### Adjusting pressure to reach a set mean nearest-neighbour distance for CaMnO3 (cubic perovskite)

The aim is to find the pressure at which the mean nearest-neighbour distance of CaMnO3 (cubic perovskite) comes to 1.991 Å, within 0.001 Å, using PBEsol calculations in Quantum ESPRESSO 7.5. Calculations can be carried out only at the following settings: 0, 2.5, 5 and 7.5 GPa.

The first run, at 7.5 GPa, gives 1.983 Å.

So far the result is too low, and pressure usually brings the atoms closer together. This points to 2.5 GPa as the next setting, which yields 1.999 Å.

A straight line through the last two runs reaches the target at about 5.0 GPa. The nearest available setting is 5 GPa, which gives 1.991 Å.

This is within the tolerance of the target, and the search ends.

In order of execution, the runs discussed so far are summarized below.

```
pressure (GPa)  mean nearest-neighbour distance (Å)
7.5                                           1.983
2.5                                           1.999
5                                             1.991
```